We have 8 crystals that contain vanadium. We want one whose density is 3.0 g/cm³, give or take 0.1 g/cm³. Candidates are calculated one by one with PBE+D3(BJ) in VASP 6.6.1.

For each candidate we already have the mean atomic mass:

<table>
<tr><th>candidate</th><th>structure</th><th>mean atomic mass (u)</th></tr>
<tr><td>VInTe4</td><td>P2/m</td><td>113</td></tr>
<tr><td>VInN2Cl2</td><td>Cm</td><td>44</td></tr>
<tr><td>ZrVSe2S2</td><td>Pm</td><td>61</td></tr>
<tr><td>ScVTe4</td><td>P-6m2</td><td>101</td></tr>
<tr><td>VOF3</td><td>Pnc2</td><td>25</td></tr>
<tr><td>VWS4</td><td>P-6m2</td><td>61</td></tr>
<tr><td>VWMo2S8</td><td>Cm</td><td>57</td></tr>
<tr><td>V2Mo2SeS7</td><td>Pm</td><td>50</td></tr>
</table>

We use a rule from earlier results for crystals that contain vanadium. A higher mean atomic mass usually comes with a higher density. This guides the choice.

We begin with VInTe4. It gives 6.9 g/cm³.

This is above the target. Next comes VOF3, whose mean atomic mass is lower: 25 u. It gives 3.0 g/cm³.

That is the crystal we wanted. It took two runs.